Using VASP 6.6.1 with PBE, I determine which of 11 crystals that contain copper has a density of 6.0 g/cm³, to within 0.3 g/cm³, by calculating one candidate after another. For every candidate I already have the mean atomic mass:

| candidate | mean atomic mass (u) |
|---|---|
| Cu2Ge (P6/mmm) | 66.57 |
| K4CuPb (F-43m) | 71.19 |
| CuW (NiAs type) | 123.69 |
| CaCu4Bi (P-6m2) | 83.87 |
| Cu3F2 (P-3m1) | 45.73 |
| Cu4O (P6/mmm) | 54.04 |
| InCu3O3 (P4/mmm) | 50.49 |
| CuW2 (Imma) | 143.74 |
| Tl3Cu (Cu3Au type) | 169.17 |
| Cu3O2 (P4/mmm) | 44.53 |
| Cu3Ru (Fm-3m) | 72.93 |

Earlier results for crystals that contain copper show that those with a higher mean atomic mass mostly have a higher density. I use this to guide the choice of the next candidate.

1. The first candidate is Cu3F2, which gives 6.7 g/cm³.
2. Since the result exceeds the target, I choose Cu3O2, with a lower mean atomic mass of 44.53 u. It yields 6.1 g/cm³.

This crystal is the one I was looking for, so the search ends here.